Question: which of 12 crystals that contain tin has a band gap of 0.48 eV, within 0.07 eV? Method: PBE+D3 in VASP, one candidate per run.

The table lists the mean nearest-neighbour distance of each candidate, taken from earlier calculations.

```
candidate       structure  mean nearest-neighbour distance (Å)
CdSnAs2             I-42d                                2.638
Cd3Sn3Se5S           P3m1                                2.705
MgCdSn2O6              R3                                2.084
SiGeSn2             P-4m2                                2.644
Cs2Sn2Br3Cl3        P-4m2                                3.067
SnH5CI3N2            Amm2                                1.720
SnSe2                Ibam                                2.577
SrSnO3               Pnma                                2.171
Li2AgSn2         I4_1/amd                                2.739
SnC           zinc blende                                2.198
Sn2SeS3                Cm                                2.613
Sr6SnPbO2          P4/mmm                                2.781
```

The choice is guided by earlier results for crystals that contain tin. In these, a larger mean nearest-neighbour distance mostly comes with a smaller band gap.

1. SnH5CI3N2 is calculated first. It gives 0.56 eV.
2. Too high. MgCdSn2O6 is chosen next for its larger mean nearest-neighbour distance of 2.084 Å. The result is 1.66 eV.
3. MgCdSn2O6 did not behave as the rule of thumb expects. Its result went further from the target. So the mean nearest-neighbour distance alone does not decide. Since the result is above the target, a crystal with a larger mean nearest-neighbour distance comes next. Sr6SnPbO2, at 2.781 Å, gives 0.00 eV.
4. The last two points, joined by a straight line, reach the target near a mean nearest-neighbour distance of 2.579 Å. SnSe2 is the nearest candidate left (2.577 Å). It gives 1.13 eV.
5. By a straight line through the last two results, the target lies at a mean nearest-neighbour distance of about 2.694 Å. Among those not yet calculated, Cd3Sn3Se5S is closest, with 2.705 Å. Its result is 0.45 eV.

That is close enough to 0.48 eV. This crystal is the one looked for.